To find which of 11 crystals of space group I-4m2 that contain sulfur reaches a minimum direct gap of 1.027 eV (within 0.050 eV), I ran PBE in GPAW 26.7.0 on one candidate after another. For each candidate, the mean nearest-neighbour distance is known from earlier calculations and is shown below.

```
candidate  mean nearest-neighbour distance (Å)
LaAlS3                                   2.534
Zn2CdS3                                  2.397
MgZn2SeS2                                2.409
Zn2CdSe2S                                2.468
ZnCd2S3                                  2.468
ScGeSbS4                                 2.622
YGeSbS4                                  2.719
Cd3Te2S                                  2.727
Zn2HgSe2S                                2.475
Zn3TeS2                                  2.429
Sc2GeS4                                  2.557
```

In earlier results for crystals of space group I-4m2 that contain sulfur, the ones with a larger mean nearest-neighbour distance mostly had a smaller minimum direct gap, which is what I used here.

First I calculated Zn2CdS3 and got 1.538 eV. This is too high, so a crystal with a larger mean nearest-neighbour distance is next: LaAlS3, with 2.534 Å. It gives 0.595 eV. The value is too low, so Zn3TeS2 is tried next for its smaller mean nearest-neighbour distance of 2.429 Å. It gives 1.095 eV. Since the value is too high, the next choice is Zn2CdSe2S, whose mean nearest-neighbour distance is larger at 2.468 Å. The result is 0.995 eV. So this crystal is the answer, after four runs.